This search sought the strain along [0001] under uniaxial stress giving MnZnSO (P3m1) a volume per atom of 16.76 Å³, within 0.01 Å³. All runs used PBE with VASP. Runs were possible only at -2.25, -1.5, -0.75 and 0 %.

The search started at −2.25 %, which gave 16.60 Å³. It is known that stretching a crystal usually gives it more volume. Because the current value was too low, −0.75 % was chosen next. It gave 16.71 Å³.

From a straight line through the last two points, the target lay at about −0.07 %. A run at the nearest available setting, 0 %, returned 16.76 Å³. That met the target of 16.76 Å³ within the tolerance, which closed the search.